Target: a change in volume per atom of 1.5 %, within 0.2 %, among 17 point defects in crystals that contain molybdenum. Candidates are calculated one at a time with PET-OMat-S+D3(BJ) in UPET 0.3.1.

Previously calculated distances to the site's neighbours of the candidates are as follows.

| candidate | crystal structure | defect | mean distance to neighbours (Å) |
|---|---|---|---|
| WMo3TeSe7 | Cm | S-doped, cell of 24 atoms | 2.41 |
| WMo2Se3S3 | Cm | As-doped, cell of 27 atoms | 2.57 |
| WMoSeS3 | P3m1 | As-doped, cell of 36 atoms | 2.57 |
| Mo2TeSe3 | P3m1 | Sb-doped, −1.5% biaxial strain in the (0001) plane, cell of 24 atoms | 2.74 |
| W2Mo2TeSe7 | Cm | As-doped, cell of 48 atoms | 2.57 |
| MoSeS | P6_3mc | Br-doped, cell of 24 atoms | 2.58 |
| W3MoS8 | Pmm2 | Fe-doped, cell of 24 atoms | 2.32 |
| WMo3Se3S5 | Cm | Cr-doped, cell of 24 atoms | 2.38 |
| WMoTe2S2 | P3m1 | 25% Br | 2.71 |
| W2Mo2Se7S | Cm | I-doped, cell of 24 atoms | 2.72 |
| SrMoO4 | I4_1/a | K-doped, cell of 48 atoms | 2.71 |
| MoTeSe | P-6m2 | Bi-doped, cell of 24 atoms | 2.86 |
| WMoTeSe3 | P3m1 | Bi-doped, cell of 24 atoms | 2.81 |
| MoTeS | P6_3mc | 25% N | 2.04 |
| WMo3Se8 | Pmm2 | Fe-doped, cell of 24 atoms | 2.46 |
| W3MoSe5S3 | P3m1 | Cl-doped, cell of 36 atoms | 2.46 |
| WMoO4 | P-6m2 | Sc-doped, cell of 24 atoms | 2.11 |

Guide for the choice: in earlier results on point defects in crystals that contain molybdenum, those with a larger distance to the site's neighbours mostly had a larger change in volume per atom.

The first candidate is Fe-doped W3MoS8, with a change in volume per atom of −1.5 %. That is too low. Next comes a crystal with a larger distance to the site's neighbours: WMoTe2S2 with 25% Br, at 2.71 Å. It gives 2.8 %. The last two results, joined by a straight line, place the target near a distance to the site's neighbours of 2.59 Å. Br-doped MoSeS, with 2.58 Å, is closest of those left. Result: 1.4 %. This crystal is the one sought. Search complete.